### Matching a wanted ionisation energy across films with (001) faces

The search covers 13 films with (001) faces and looks for an ionisation energy of 6.891 eV, allowing 0.100 eV. Candidates are calculated singly with r2SCAN, using VASP. As a starting point, the workflow draws on earlier calculations of the band gap, listed here for every candidate.

| candidate | crystal structure | film | band gap (eV) |
|---|---|---|---|
| Al2Ge2O7(001) | C2/c | 9.1 Å | 4.15 |
| PbO2(001) | rutile | 3.4 Å | 1.51 |
| CaSO4(001) | Cmcm | 14.0 Å | 6.38 |
| Li2TiF6(001) | P4_2/mnm | 18.1 Å | 5.14 |
| YCrO3(001) | Pnma | 7.8 Å | 1.27 |
| Si3Sn(001) | Cmcm | 4.0 Å, H-capped | 2.30 |
| LuAgSe2(001) | P2_12_12_1 | 6.7 Å | 2.71 |
| CaI2(001) | Pnnm | 13.7 Å | 4.17 |
| BaSe(001) | rock salt | 13.3 Å | 2.36 |
| CsReO4(001) | I4_1/amd | 11.0 Å | 4.53 |
| BaBr2(001) | Pnma | 9.9 Å | 5.25 |
| BiS2(001) | C2/m | 13.2 Å | 1.49 |
| CdO(001) | P4_2/mnm | 7.2 Å | 0.87 |

Earlier results for films with (001) faces indicate that a larger band gap mostly goes with a higher ionisation energy, and the workflow uses this to choose among the candidates. The search starts with CaSO4(001), and the calculation gives 7.471 eV. This is too high, so the next candidate should have a smaller band gap. The choice is BaBr2(001), whose band gap is 5.25 eV, and it gives 6.871 eV. This crystal is therefore the one the search was looking for, and the search ends after two runs.